One candidate at a time, MACE-MPA-0 calculations in MACE give the density of 9 crystals of space group R3c that contain selenium, with the aim of reaching 5.723 g/cm³ within 0.050 g/cm³.

The candidates are listed below together with their known mean atomic masses.

| candidate | mean atomic mass (u) |
|---|---|
| GaInSe3 | 84.3 |
| YAlSe3 | 70.6 |
| Ag3AsSe3 | 90.8 |
| AlBiSe3 | 94.6 |
| AlInSe3 | 75.7 |
| LiNbSe3 | 67.4 |
| LiTaSe3 | 85.0 |
| CuGeSe3 | 74.6 |
| AlGaSe3 | 66.7 |

Earlier results for crystals of space group R3c that contain selenium show that those with a higher mean atomic mass mostly have a higher density. This guides the choice of the next candidate.

AlInSe3 is calculated first. Its density is 5.381 g/cm³. This is too low, so a crystal with a higher mean atomic mass is next: LiTaSe3, whose mean atomic mass is 85.0 u. It gives 6.297 g/cm³. The result is too high. Turning to a lower mean atomic mass, the next candidate is GaInSe3 (84.3 u), which gives 5.688 g/cm³. This is the crystal sought, since its result meets the target of 5.723 g/cm³.